The task is to find, among 10 crystals with the cubic perovskite structure, a crystal whose volume per atom is 52.332 Å³ within 1.000 Å³. Each candidate is calculated in turn with r2SCAN, using VASP. The mean atomic mass of each candidate is already known and is listed below.

| candidate | mean atomic mass (u) |
|---|---|
| NaMgI3 | 85.6 |
| NaMgBr3 | 57.4 |
| NaCaI3 | 88.8 |
| KZnI3 | 97.0 |
| NiNF3 | 25.9 |
| NaSrI3 | 98.3 |
| NaCaBr3 | 60.6 |
| KSrCl3 | 46.6 |
| KMgF3 | 24.1 |
| MgScF3 | 25.3 |

For crystals with the cubic perovskite structure, earlier results link mean atomic mass and volume per atom: where the mean atomic mass is higher, the volume per atom is mostly larger. This trend guides the choice.

1. First comes NaCaBr3, whose volume per atom is 35.906 Å³.
2. This is too low, so the next candidate has a higher mean atomic mass: KZnI3, at 97.0 u. It gives 37.023 Å³.
3. Below the target: the next choice is NaSrI3, with a higher mean atomic mass of 98.3 u, giving 52.372 Å³.

This crystal is the one sought, and the search ends.